Using PET-OMAD-S in UPET 0.3.1, I look for the share of Sc replaced by Al at which Sc5InN6 (C2/m) reaches a lattice parameter a of 15.7417 Å, within 0.0600 Å. Available settings: 0, 20, 60, 80 and 100 %. Calculations at other settings are not possible.

My first run is at 20 %. It gives 16.2732 Å. The value is above the target. To find the direction, I run a second point at 60 %, which gives 15.7766 Å. The value is close enough to 15.7417 Å, so I end the search after two runs.